We want the strain along [0001] under uniaxial stress at which Sc2AlN3 (P-3m1) has a transverse strain of -0.10 %, give or take 0.03 %, and find it with r2SCAN in VASP 6.6.1. Only the settings -1.6, -0.8, +0.8 and +1.6 % are available for runs.

At +1.6 %, the first value obtained is -0.24 %. The current value is too low. It is known that a crystal that is stretched in one direction usually shrinks across it, so +0.8 % is the sensible next step. The run at +0.8 % gives -0.12 %. This meets the target of -0.10 % within the tolerance, so no further runs are needed.